The aim of this search is to find the pressure at which the lattice parameter c of CaMgSO (R3m) reaches 17.2002 Å, within 0.0200 Å. Each setting is checked by a calculation with PET-OMat-S in UPET 0.3.1. The available settings are 0, 2.5, 5 and 7.5 GPa, and runs at any other setting are not possible.

The initial run is made at 0 GPa and returns 17.5514 Å. It is known that pressure usually shortens the lattice parameters. With the value so far too high, the workflow continues on the side this indicates and calculates 5 GPa, which yields 17.2568 Å. Continuing in the same direction, which proved correct but insufficient, the run at 7.5 GPa yields 17.1325 Å. Between 5 GPa and 7.5 GPa, two neighbouring settings, the result crosses the target of 17.2002 Å, although neither run lands within the tolerance. The workflow reports 5 GPa as the closest, with 17.2568 Å, and notes that interpolating linearly between the two results gives about 6.1 GPa.

The table below lists every run described above, in the order in which it was made.

| pressure (GPa) | c (Å) |
|---|---|
| 0 | 17.5514 |
| 5 | 17.2568 |
| 7.5 | 17.1325 |